# The biaxial strain in the (0001) plane at which MgZn2CdS4 (P3m1) reaches a target in-plane stress

The question here is which biaxial strain in the (0001) plane gives MgZn2CdS4 (P3m1) an in-plane stress of 1.1 GPa, to within 0.1 GPa. Calculations with CHGNet 0.3.0, run in the chgnet package, are used to answer it. Calculations are available only at the following settings: -1.5, -0.75, +0.75 and +1.5 %.

We begin at −1.5 %, which yields −1.1 GPa. The present result is too low, and more stretching needs more tensile stress. This points to −0.75 % as the next setting. There the value comes out at −0.6 GPa.

Assuming a straight-line dependence through the last two runs, the target would be met at about +1.80 %. At +1.5 %, the nearest available setting, the result is 1.1 GPa. That is within the tolerance, and no further run is needed.

For reference, every run from the steps above is collected here in the order it was made.

| strain (%) | in-plane stress (GPa) |
|---|---|
| −1.5 | −1.1 |
| −0.75 | −0.6 |
| 1.5 | 1.1 |